## Screening crystals that contain zirconium for a specified effective electron mass

Which of 8 crystals that contain zirconium has an effective electron mass of 0.78 mₑ, within 0.02 mₑ? The effective electron mass is calculated with PBE in Elk, one candidate at a time. Geometries come from a prior relaxation with PBEsol.

The table gives the minimum direct gap of every candidate from earlier calculations.

<table>
<tr><th>candidate</th><th>minimum direct gap (eV)</th></tr>
<tr><td>CaZrO3 (cubic perovskite)</td><td>3.66</td></tr>
<tr><td>Li2ZrN2 (P-3m1)</td><td>2.41</td></tr>
<tr><td>ZrO2 (fluorite)</td><td>3.85</td></tr>
<tr><td>ZrSe2 (P4_2/nmc)</td><td>0.51</td></tr>
<tr><td>PbZrO3 (cubic perovskite)</td><td>2.47</td></tr>
<tr><td>ZrSnO3 (cubic perovskite)</td><td>1.77</td></tr>
<tr><td>ZrO2 (P4_2/nmc)</td><td>4.16</td></tr>
<tr><td>KNaZrN2 (P-4m2)</td><td>1.80</td></tr>
</table>

Within crystals that contain zirconium, earlier results show minimum direct gap and effective electron mass mostly rising together, a larger minimum direct gap with a larger effective electron mass. This guides the search.

1. Starting with CaZrO3 gives an effective electron mass of 0.52 mₑ.
2. The value falls short of the target, so the next candidate has a larger minimum direct gap. ZrO2 (P4_2/nmc), at 4.16 eV, gives 0.78 mₑ.

This is within the tolerance, and the search stops at this crystal after two runs.